We determine, through calculations with PBEsol in VASP, the biaxial strain in the (0001) plane at which the volume per atom of BaSrTi2O6 (R3m) equals 12.534 Å³ within 0.040 Å³. Because the runs could be performed only at -2, -1, 0, +1 and +2 %, the search for the wanted value is restricted to these settings.

Starting at 0 %, the calculation returns 12.344 Å³. The value so far was too low. Because stretching a crystal usually gives it more volume, the next run used +2 %, which gave 12.749 Å³.

A straight line through the last two runs reaches the target at about +0.9 %. The nearest available setting is +1 %, which gives 12.540 Å³. This lies within the tolerance, so the search ends here.